We are looking among 11 crystals that contain chromium for one with a formation energy of −0.2162 eV/atom, to within 0.0500 eV/atom. Each candidate is calculated separately with LDA in VASP 6.6.1. The following table collects the mean nearest-neighbour distance of the candidates from earlier calculations.

| candidate | mean nearest-neighbour distance (Å) |
|---|---|
| TaCrWC (P-6m2) | 2.260 |
| Cr5Mo3 (P4/mmm) | 2.512 |
| MnCrGe2 (Heusler) | 2.514 |
| Cr2S3 (R-3) | 2.302 |
| TaCr2W2 (I4/mmm) | 2.601 |
| CrAl2Fe (P4/mmm) | 2.463 |
| Nb2CrCN2 (P-3m1) | 2.122 |
| VCr (CsCl type) | 2.469 |
| CrAg3ClO4 (P4/nmm) | 1.985 |
| CrWO6 (P6/mmm) | 1.825 |
| CrAlMoC (P6_3mc) | 2.151 |

Earlier results tell us that for crystals that contain chromium, the formation energy is mostly higher when the mean nearest-neighbour distance is larger. That guides the choice here.

First up is Cr5Mo3, with a result of 0.0869 eV/atom. Above target, so we go to CrAl2Fe, whose mean nearest-neighbour distance is smaller at 2.463 Å. Result: −0.1938 eV/atom. That meets the target of −0.2162 eV/atom within the tolerance, and the search stops here.